### Setting the lattice parameter c of TiS2 (rutile) by variation of pressure

Target for this series: a lattice parameter c of 3.41 Å for TiS2 (rutile), within 0.01 Å, by adjusting the pressure. Calculations are done with HSE06 in the unnamed plane-wave code. Calculations could be carried out only at the following settings: 0, 2, 4 and 6 GPa.

The first run, at 2 GPa, gave 3.39 Å. The present result is too low, and because pressure usually shortens the lattice parameters, the appropriate side of the range is clear. The next run, at 0 GPa, returned 3.41 Å. The result agrees with the target of 3.41 Å within the tolerance, so no further runs are needed. The search took two runs.